We searched for the strain along [100] under uniaxial stress that brings the band gap of AlGa2SbAs2 (Pmn2_1) to 0.418 eV within 0.005 eV, using PBEsol in VASP. We can run at -2.25, -1.5, -0.75 and 0 % and at no other setting.

The first run, at -0.75 %, gives 0.485 eV. Since the value is too high and one run leaves the direction open, we test 0 % and get 0.509 eV. A linear estimate from the last two runs puts the target at about -2.84 %, so we run the closest setting, -2.25 %, and get 0.416 eV. The target, 0.418 eV, is met within tolerance, and the search ends.